Target formation energy: candidates among crystals of space group C222 that contain oxygen

Which of 8 crystals of space group C222 that contain oxygen has a formation energy of -3.63 eV/atom, within 0.04 eV/atom? We calculate the formation energy one candidate at a time with LDA in SIESTA 5.4.2. Below is the mean nearest-neighbour distance of each candidate, as obtained in earlier calculations.

| candidate | mean nearest-neighbour distance (Å) |
|---|---|
| TiSi2O6 | 1.634 |
| Hf2TiVO8 | 1.938 |
| ZrHf2NbO8 | 2.025 |
| Hf3VO8 | 1.967 |
| Ti3VO8 | 1.898 |
| Si2GeO6 | 1.625 |
| Ge2SnO6 | 1.767 |
| Si2SnO6 | 1.649 |

In earlier results for crystals of space group C222 that contain oxygen, the mean nearest-neighbour distance and the formation energy mostly moved in opposite directions, with a larger mean nearest-neighbour distance matching a lower formation energy. This informs which candidate comes next.

The first candidate is Hf2TiVO8, and its formation energy comes out as -3.56 eV/atom.

To bring the value down, the next candidate has a larger mean nearest-neighbour distance. This is Hf3VO8 at 1.967 Å, giving -3.67 eV/atom.

This is within the tolerance, so this crystal is the one sought.